Calculations with PBEsol in the unnamed plane-wave code are used to find, among 12 crystals that contain samarium, one with a net spin moment per atom of 1.811 μB within 0.200 μB. Each calculation treats a single candidate. From earlier calculations, the density of states near the Fermi level of the candidates is as follows.

| candidate | DOS within 0.2 eV of the Fermi level (states/eV per atom) |
|---|---|
| Sm2AgAuSb4 (P-4m2) | 2.157 |
| NdSmZn2 (Heusler) | 3.853 |
| Li2NdSm (Heusler) | 4.316 |
| SmCoAsF (P4/nmm) | 2.448 |
| PaBa2SmO6 (Fm-3m) | 0.928 |
| SmY (NiAs type) | 4.386 |
| Sm2TeS2 (P-3m1) | 3.070 |
| NdSm (NiAs type) | 6.852 |
| SmMn2Si2 (I4/mmm) | 2.048 |
| SmGa3Pt (I-4m2) | 2.130 |
| SmGd (NiAs type) | 4.779 |
| NdSmMg2 (Heusler) | 4.094 |

Within crystals that contain samarium, those with a higher density of states near the Fermi level have in earlier results mostly shown a larger net spin moment per atom. The next candidate is chosen with this in mind. For SmGd, the first candidate, the calculation gives 7.008 μB. The value lies above the target. Choosing a lower density of states near the Fermi level, the next candidate is PaBa2SmO6 at 0.928 states/eV per atom, giving 0.500 μB. A straight line through the last two results places the target at a density of states near the Fermi level of about 1.704 states/eV per atom. Of the remaining candidates, SmMn2Si2 comes nearest (2.048 states/eV per atom), and it gives 1.785 μB. The crystal sought has thereby been found, after three runs in total.